Out of 11 crystals that contain lead, the goal is one with an elastic constant C11 of 103 GPa, within 7 GPa. Candidates are calculated one after another with MACE-MPA-0 in MACE 0.3.16.

Earlier calculations give the following mean nearest-neighbour distances for the candidates:

| candidate | structure | mean nearest-neighbour distance (Å) |
|---|---|---|
| Sr2Hf3PbO9 | P4/mmm | 2.24 |
| V4Ni4Si3Pb | P-43m | 2.39 |
| Pb2SO | R-3m | 2.76 |
| KPbAs | P6_3/mmc | 3.17 |
| Sr2HfPbO6 | P4/mmm | 2.25 |
| ZnPb2S3 | I4/mmm | 2.48 |
| BeAg2PbSe4 | I-4 | 2.40 |
| ZrTi2Pb3O9 | P-3m1 | 2.11 |
| Pt4GePb | P-6m2 | 2.67 |
| ZrHfNbPb3O9 | P3m1 | 2.11 |
| BaSn2PbO6 | P4/mmm | 2.24 |

A rule of thumb from earlier work on crystals that contain lead: where the mean nearest-neighbour distance is larger, the elastic constant C11 is mostly lower. This guides the choice here.

Starting with KPbAs, the result is 36 GPa.

That is too low, so the next candidate should have a smaller mean nearest-neighbour distance: Pb2SO, with 2.76 Å. It gives 84 GPa.

A linear estimate from the last two results suggests a mean nearest-neighbour distance of about 2.60 Å. Among those left, Pt4GePb is closest with 2.67 Å. Its result is 182 GPa.

So the search ends without a hit. Going by the results so far and the rule that guided the search, the crystal we want should have a mean nearest-neighbour distance between 2.67 Å and 2.76 Å, but none of the candidates left untried falls in that window. The closest we got was Pb2SO's, at 84 GPa, after three runs.